A search among crystals that contain carbon for a specified elastic constant C12

Among 14 crystals that contain carbon, a crystal with an elastic constant C12 of 82 GPa, within 6 GPa, is sought. The candidates are calculated individually with PBEsol in VASP. Earlier calculations provide the volume per atom for every candidate, as given in the following table.

| candidate | structure | volume per atom (Å³) |
|---|---|---|
| WMoSiC | P3m1 | 12.371 |
| Ni6Cu2C | Fm-3m | 10.173 |
| TiNb2CN2 | I4/mmm | 10.372 |
| GePb2C | P-4m2 | 24.679 |
| TiCrC2 | R-3m | 8.939 |
| SnC | P6_3mc | 15.931 |
| LaB2C2 | P4/mbm | 11.329 |
| Na2Mg2CS | P4mm | 17.967 |
| YRh3C | Pm-3m | 14.003 |
| VAlC2 | P6_3mc | 11.522 |
| ZrHfCN | P3m1 | 12.053 |
| TaVC2 | P-3m1 | 10.398 |
| ScCo3C | Pm-3m | 10.639 |
| CrMoC2 | P-3m1 | 9.252 |

The selection is guided by a trend seen in earlier results for crystals that contain carbon: those with a larger volume per atom tend to have a lower elastic constant C12.

1. The search starts with YRh3C, and the result is 158 GPa.
2. The last value being too high, Na2Mg2CS follows, with a larger volume per atom of 17.967 Å³. It returns 6 GPa.
3. On a linear estimate from the last two results, a volume per atom of roughly 15.985 Å³ is required. The nearest remaining candidate is SnC, at 15.931 Å³, which yields 86 GPa.

With this result inside the tolerance, the crystal is identified and the search stops.